The question addressed here is what biaxial strain in the (001) plane gives KLaZr2O6 (I-42m) a minimum direct gap of 3.983 eV, within 0.010 eV. It is answered by a sequence of PBEsol calculations in VASP. Calculations are available only at the following settings: -3.6, -2.4, -1.2 and 0 %.

At 0 %, the initial calculation yields 3.717 eV. At the extreme setting used first, the value was too low. This leaves only the settings on one side to be tried. The run at -2.4 % gives 3.933 eV. The direction of the last step was correct, but its size was too small. Continuing in the same direction, the run at -3.6 % gives 3.981 eV. With this result inside the tolerance, the search is complete after three runs.